The task was to find the biaxial strain in the (001) plane that brought the maximum atomic spin moment of VCr2Te4 (C2/m) to 2.834 μB, within 0.006 μB. Calculations were done with LDA in SIESTA 5.4.2. Structural relaxation had been done separately, with PBEsol. Only the settings -3, -2, -1 and 0 % were accessible to the calculations.

The first run, at 0 %, gave 2.907 μB. With the first run at one end of the range and its value too high, the remaining settings all lay on one side. We ran −1 % next and obtained 2.867 μB. A linear estimate from the last two runs put the target near −1.8 %, so we ran at −2 %, the closest setting available. It gave 2.830 μB. This met the target of 2.834 μB within the tolerance after three runs in total.